Among 16 crystals that contain titanium, a crystal with a formation energy of −1.2377 eV/atom, within 0.0400 eV/atom, was sought. Candidates were calculated one after another with PBE+D3(BJ) in GPAW 26.7.0.

Values of the mean nearest-neighbour distance, taken from earlier calculations, were available for all candidates and are listed below.

```json
[
  {"candidate": "Ti3MoS8", "structure": "P-6m2", "mean nearest-neighbour distance (Å)": 2.4172},
  {"candidate": "TiTaSe4", "structure": "P-6m2", "mean nearest-neighbour distance (Å)": 2.5777},
  {"candidate": "ZrTiS6", "structure": "Pm", "mean nearest-neighbour distance (Å)": 2.3001},
  {"candidate": "HfTiS4", "structure": "P-3m1", "mean nearest-neighbour distance (Å)": 2.4809},
  {"candidate": "HfTiSe2S2", "structure": "Pm", "mean nearest-neighbour distance (Å)": 2.4942},
  {"candidate": "TiSnTe2S2", "structure": "P3m1", "mean nearest-neighbour distance (Å)": 2.6269},
  {"candidate": "TiSn2Te3Se3", "structure": "P3m1", "mean nearest-neighbour distance (Å)": 2.7529},
  {"candidate": "Ti2VTe3Se3", "structure": "P3m1", "mean nearest-neighbour distance (Å)": 2.5873},
  {"candidate": "TiReS4", "structure": "P-6m2", "mean nearest-neighbour distance (Å)": 2.4039},
  {"candidate": "TiPbCl6", "structure": "R3", "mean nearest-neighbour distance (Å)": 2.4158},
  {"candidate": "HfTiSe2S2", "structure": "Cm", "mean nearest-neighbour distance (Å)": 2.4931},
  {"candidate": "Ti2CO2", "structure": "I-4m2", "mean nearest-neighbour distance (Å)": 1.8814},
  {"candidate": "Hf3TiTe4Se4", "structure": "P3m1", "mean nearest-neighbour distance (Å)": 2.7218},
  {"candidate": "Hf3Ti2Te10", "structure": "P-3m1", "mean nearest-neighbour distance (Å)": 2.8207},
  {"candidate": "Zr2TiSnS8", "structure": "P2/m", "mean nearest-neighbour distance (Å)": 2.5101},
  {"candidate": "HfTiBr2N2", "structure": "P2_1/m", "mean nearest-neighbour distance (Å)": 2.2394}
]
```

In earlier results for crystals that contain titanium, those with a larger mean nearest-neighbour distance had mostly shown a higher formation energy. The candidates were selected on this basis.

First, TiSn2Te3Se3 was calculated, giving −0.4163 eV/atom. Since the value was above the target, the search moved to a smaller mean nearest-neighbour distance with ZrTiS6, at 2.3001 Å, which gave −1.2631 eV/atom. This was the crystal that had been looked for, and the search ended.